Finding the pressure at which ZrPtGe (half-Heusler) reaches a chosen isotopically pure lattice thermal conductivity at 300 K

Using UPET and PET-OMAD-S, we search for the pressure at which ZrPtGe (half-Heusler) reaches an isotopically pure lattice thermal conductivity at 300 K of 16.10 W/(m K) within 0.40 W/(m K). Calculations are available only at the following settings: 0, 3, 6 and 12 GPa.

Starting at 0 GPa, the calculation yields 14.05 W/(m K).

Our first choice was an extreme setting, and it produced a value that is too low. Only one side of the range is left to search. Running 3 GPa gives 15.92 W/(m K).

Since this result is within the tolerance of the target, no further run is needed.